The biaxial strain in the (001) plane required for the in-plane stress of Ti2Pt2SiGe (P-4m2) to reach -1.6 GPa, within a tolerance of 0.3 GPa, is located by a series of PET-OMat-S runs in UPET. Only the settings -1.6, -0.8, +0.8 and +1.6 % were accessible to the calculations.

At +0.8 %, a value of 1.5 GPa is obtained.

The current value was too high. Given that more stretching needs more tensile stress, a run at -0.8 % was carried out, and -1.5 GPa was found. The target of -1.6 GPa is thus met within the tolerance, and no further runs were required.